Which biaxial strain in the (001) plane brings the density of TaWMo2 (P2/m) to 14.37 g/cm³, within 0.03 g/cm³, can be answered with r2SCAN calculations in VASP 6.6.1, and that is what was done here. We can run the calculation at -2, -1, 0, +1 and +2 % and at no other setting.

The search begins at 0 %, which gives 14.22 g/cm³.

The value so far is too low, and since stretching a crystal usually lowers its density, the next setting to try is -2 %, which gives 14.52 g/cm³.

A straight line through the last two runs reaches the target at about -1.0 %. The nearest available setting is -1 %, which gives 14.37 g/cm³.

That meets the target within the tolerance, so we can stop here.